## Biaxial strain in the (100) plane required for a chosen in-plane stress in KNaHf4Bi2O12 (Pmm2)

We looked for the biaxial strain in the (100) plane that brings the in-plane stress of KNaHf4Bi2O12 (Pmm2) to −1.5 GPa (tolerance 0.3 GPa), calculating with PBEsol in VASP 6.6.1. The settings open to us are limited to -1, -0.5, +0.5 and +1 %.

The first run, at +1 %, gives 2.5 GPa.

The value so far is too high. Since more stretching needs more tensile stress, the next run uses +0.5 %, which gives 1.3 GPa.

A straight line through the last two runs reaches the target at about −0.67 %. The nearest available setting is −0.5 %, which gives −1.3 GPa.

That falls within the tolerance, which ends the search after three runs.